Candidates from a set of 10 crystals of three elements are calculated one at a time with TASK in GPAW 26.7.0, until one shows a minimum direct gap of 2.9 eV within 0.1 eV. A relaxation with r2SCAN+rVV10 provides the crystal structures used here. The table collects the mean atomic mass of the candidates, which we know before starting.

| candidate | structure | mean atomic mass (u) |
|---|---|---|
| W4Te7Se | Pm | 142.29 |
| Sn2TeSe | Pmn2_1 | 111.00 |
| W3Te5S | Cm | 135.73 |
| NiPSe3 | R-3 | 65.32 |
| CdSnO2 | P4mm | 65.78 |
| Ge5Sn3Se8 | P1 | 84.44 |
| SnPbBr4 | P4/nmm | 107.59 |
| B3PN2 | R32 | 15.24 |
| W3Te5O | Cm | 133.95 |
| W3Te5Se | Cm | 140.94 |

We rely on earlier results for crystals of three elements, in which a higher mean atomic mass mostly accompanies a smaller minimum direct gap, to select among the candidates.

Starting with W3Te5O, we find a minimum direct gap of 1.1 eV. Being below the target, this points to a crystal with a lower mean atomic mass, and B3PN2, at 15.24 u, yields 2.9 eV. The result identifies this crystal as the one sought.